This section searches for the strain along [010] under uniaxial stress that gives Cd4SeS3 (Amm2) a volume per atom of 27.171 Å³, with a tolerance of 0.020 Å³. All runs use PET-OMat-S, as implemented in UPET. Calculations are available only at -1.5, 0, +1.5 and +3 %.

At 0 %, the first run yields 27.053 Å³.

The value so far is too low. Since stretching a crystal usually gives it more volume, the next setting is +3 %, which gives 27.287 Å³.

A straight line through the last two runs reaches the target at about +1.5 %. The nearest available setting is +1.5 %, which gives 27.175 Å³.

The result lies within the tolerance, so the search stops here.